Among 10 films that contain thorium, one with a maximum atomic spin moment of 1.281 μB, within 0.100 μB, is wanted. Calculations with PBEsol in VASP treat one candidate at a time.

The table below lists the density of states near the Fermi level of each candidate, as known from earlier calculations.

```
candidate,crystal structure,film,DOS within 0.2 eV of the Fermi level (states/eV per atom)
ThCo2As2(100),–,"8 Å, Co at the surface",0.73
ThCo2Sn2(100),P4/nmm,6.6 Å,1.09
ThCo2Si2(100),I4/mmm,4.0 Å,0.54
Th2Co3RuAs4(100),–,"8 Å, Ru at the surface",0.64
ThFe2Si2(100),I4/mmm,6.0 Å,1.11
Th2Co3NiAs4(100),–,"8 Å, Ni at the surface",0.68
Th2CoN3(100),Immm,3.5 Å,0.57
ThFe2SiC(100),Cmcm,7.7 Å,0.85
ThMn2Ge2(100),I4/mmm,6.0 Å,0.96
Th5Mn4Pd6Si10(100),–,"10 Å, Mn at the surface",0.76
```

In earlier results for films that contain thorium, the density of states near the Fermi level and the maximum atomic spin moment mostly rise together, so a higher density of states near the Fermi level points to a larger maximum atomic spin moment. This rule informs the choice.

The search starts with ThCo2As2(100). The result is 0.521 μB. This is too low, so a crystal with a higher density of states near the Fermi level comes next. It is ThFe2SiC(100), with a density of states near the Fermi level of 0.85 states/eV per atom, and it gives 1.221 μB. The result falls within the tolerance around the target. This crystal is therefore the one looked for, found after two runs.